**Pressure needed for a target minimum direct gap in LiTaO3 (R-3c)**

Goal: find the pressure at which LiTaO3 (R-3c) has a minimum direct gap of 3.44 eV, within 0.01 eV. We use PBEsol calculations in VASP 6.6.1. Values are available at 0, 4, 8, 12 and 16 GPa. Other settings have no entries.

The first run, at 12 GPa, gives 3.41 eV. The result is below the target. A second run at 4 GPa shows the direction. It gives 3.33 eV. A linear estimate from the last two runs gives about 15.0 GPa. We run at the nearest setting, 16 GPa, and get 3.44 eV. The target is met at 16 GPa, with 3.44 eV, after three runs.

The following table gives every run in order.

| pressure (GPa) | minimum direct gap (eV) |
|---|---|
| 12 | 3.41 |
| 4 | 3.33 |
| 16 | 3.44 |